Question: which thickness of a film with (001) faces brings the minimum direct gap of NaIO4 (I4_1/a) to 5.4 eV, within 0.1 eV? We use PBE0@PBE calculations in GPAW to find out. We did not relax the structures with the same method. The relaxation was done before, with r2SCAN. You can run the calculation at 5.9, 8.8, 11.7 and 14.7 Å, but at no other setting.

First we calculate at 8.8 Å. This gives 5.2 eV.

This is too low. One run does not show which way to go. So we make a second run at 5.9 Å. It gives 5.4 eV.

We are close enough to 5.4 eV now, so we stop. In total we made two runs.